Finding the biaxial strain in the (11-20) plane that gives ZnHgSe2 (R3m) the wanted volume per atom

This search looks for the biaxial strain in the (11-20) plane at which the volume per atom of ZnHgSe2 (R3m) equals 27.324 Å³, with a tolerance of 0.040 Å³. The calculations are done with PBE in VASP 6.6.1. Calculations are available only at 0, +0.8, +1.6 and +2.4 %.

Starting at 0 %, the calculation returns 27.063 Å³.
The current result is too low, and stretching a crystal usually gives it more volume. This points to +0.8 % as the next setting. The run there gives 27.298 Å³.
With the target at 27.324 Å³, the result falls within the tolerance. The search therefore stops.